# Finding the strain along [100] under uniaxial stress that gives Y2Si2O7 (P2_1/m) the wanted uniaxial stress

This search looks for the strain along [100] under uniaxial stress that gives Y2Si2O7 (P2_1/m) a uniaxial stress of -1.97 GPa, within 0.20 GPa. All runs use PBEsol in Quantum ESPRESSO. Only a fixed set of settings is available for runs, namely -2, -1, +1 and +2 %.

At -1 %, the first calculation gives -1.06 GPa.
Given that more stretching needs more tensile stress, and with the last value too high, the search moves on to -2 %. That run gives -2.08 GPa.
This falls inside the tolerance, so the search is finished.